The task is to find, among 16 crystals of three elements, a crystal whose minimum direct gap is 3.438 eV, allowing a deviation of 0.200 eV. We calculate the candidates one after another with WC in GPAW 26.7.0. These calculations start from crystal structures that had been relaxed with r2SCAN. The following table lists the known mean atomic mass of each crystal.

```
candidate     structure  mean atomic mass (u)
K2SnF6            Fm-3m                  34.5
GaHO2            Pmn2_1                  25.7
KBrO3               R3m                  33.4
SnCO4              R-3m                  32.5
Mg2Bi2O7           C2/m                  52.6
Si5GeSn2           Cmm2                  56.3
Y2CdSe4          spinel                  86.6
Rb2SnCl6          Fm-3m                  55.8
BiOF               R-3m                  81.3
ZrTiO4           Pmc2_1                  33.8
Al2GaAs3          I-4m2                  58.1
Sc5AlN6             R32                  28.0
Cd3Te2Se           Imm2                 111.9
Al6GaP7              Cm                  32.0
AlPO4            P6_422                  20.3
TaGaPt     half-Heusler                 148.6
```

For crystals of three elements, earlier results suggest a simple rule: where the mean atomic mass is higher, the minimum direct gap is mostly smaller. We let this rule guide the search.

To begin with, we calculate TaGaPt and find a minimum direct gap of 1.000 eV.

We are below the target, so we look for a lower mean atomic mass. The choice falls on Y2CdSe4, with 86.6 u, which gives 0.518 eV.

Against our expectation, Y2CdSe4 takes us further from the target. Evidently the mean atomic mass does not determine the result on its own. We are below the target, so we look for a lower mean atomic mass. The choice falls on GaHO2, with 25.7 u, which gives 3.334 eV.

With this result we have found the crystal we were looking for, and no further candidates need to be examined.